### Finding a crystal with a chosen mean nearest-neighbour distance among crystals of three elements

Question: which of 13 crystals of three elements reaches a mean nearest-neighbour distance of 2.649 Å, within 0.040 Å? I answer it one calculation at a time, with PET-MAD-S 1.6+D3(BJ) in UPET.

The table gives the known mean atomic mass of every candidate.

```
candidate  structure  mean atomic mass (u)
LiGaS2         I-42d                  35.2
Ga3AlN4         Amm2                  36.5
Ga2InSb3          Cm                 103.3
B2PN           P-4m2                  16.7
HfSi4C5        I-4m2                  35.1
ScNbF8          Amm2                  29.0
ZrHfSe4        P-3m1                  97.6
Al2InP3         P3m1                  43.6
Ca2SeS        P4/mmm                  47.8
YGaSb2          P3m1                 100.5
Ga4TeSe3       P-3m1                  80.4
TiSiO4        P2_1/c                  23.3
GaAgSe2        I-42d                  83.9
```

Earlier results for crystals of three elements show that those with a higher mean atomic mass mostly have a larger mean nearest-neighbour distance. I use this to choose candidates.

Ga4TeSe3 comes first. It gives 2.473 Å. Too low a result was obtained, and the next candidate, ZrHfSe4, was picked for its higher mean atomic mass of 97.6 u. Its result is 2.676 Å. This crystal meets the target. Done after two runs.